Search over biaxial strain in the (110) plane for a wanted volume per atom of Ga2Pt (antifluorite)

The aim of this search is to find the biaxial strain in the (110) plane at which the volume per atom of Ga2Pt (antifluorite) reaches 16.873 Å³, within 0.020 Å³. Each setting is checked by a calculation with PBEsol in the unnamed plane-wave code. No runs can be made between the listed settings, which are -3, -2, -1 and 0 %.

The initial run is made at 0 % and returns 17.284 Å³. The latest result is too high. The next setting is taken from the side indicated by the fact that stretching a crystal usually gives it more volume, so the search proceeds to −1 %, where the value is 17.152 Å³.

The linear estimate from the last two runs is about −3.1 %. Taking the nearest available setting, −3 %, the calculation gives 16.865 Å³. The result is within the tolerance, so the workflow accepts it and stops the search.

The table below lists every run described above, in the order in which it was made.

```
strain (%)  volume per atom (Å³)
0                         17.284
−1                        17.152
−3                        16.865
```